Which pressure brings the volume per atom of MgZnO2 (P3m1) to 11.511 Å³, within 0.080 Å³? Calculations with r2SCAN in VASP can answer this. It should be said that the calculations are restricted to 0, 4, 8 and 16 GPa.

At 0 GPa, the calculation gives 11.814 Å³. At this point the result is too high. It is known that pressure lowers the volume per atom, so the search moves to 4 GPa. This gives 11.494 Å³. That is close enough to the target of 11.511 Å³, and the search concludes after two runs.